The question is which thickness of a film with (001) faces gives Ta (bcc) a mean nearest-neighbour distance of 2.8109 Å, to within 0.0020 Å. I answered it with PBE calculations in VASP. Runs are only available at 6.6, 10, 13.3 and 16.6 Å.

Starting at 10 Å: 2.7961 Å. Too low, but one run can't show which way to move. A second run at 13.3 Å: 2.8121 Å. That is close enough, so the search stops after two runs.